We look for the biaxial strain in the (0001) plane at which AuPd (R-3m) has a Fermi velocity of 4.780 ×10⁵ m/s. A deviation of up to 0.020 ×10⁵ m/s is accepted. Each run is a PBEsol calculation with VASP 6.6.1. Runs are only possible at 0, +0.8, +1.6 and +2.4 %.

We start at 0 %. The result is 5.171 ×10⁵ m/s. The opening run used one end of the settings. Its value is above what we want. Only the settings on one side can help now. With +1.6 %, the result is 4.894 ×10⁵ m/s. A straight line through the last two runs reaches the target at about +2.26 %. The nearest available setting is +2.4 %, which gives 4.786 ×10⁵ m/s. The result falls within the tolerance. The search is done, with three runs in total.